We want to find the biaxial strain in the (010) plane at which CrMoSb4 (P2) has a mean nearest-neighbour distance of 2.666 Å, with a tolerance of 0.003 Å. To do this, we run PET-OMat-S calculations in UPET 0.3.1 at several settings. The available settings are -3, -2, -1 and 0 %. Any answer therefore has to be one of these values.

We begin at 0 % and obtain 2.720 Å. The result so far is too high. Since stretching a crystal usually moves its atoms apart, the next setting should lie on the side that corrects this, so we ran -2 %, which gave 2.680 Å. Drawing a straight line through the last two results, we expect the target near -2.7 %. We take the closest setting we can, -3 %, and get 2.665 Å. This result meets the target within the tolerance, so we stopped the search at this point.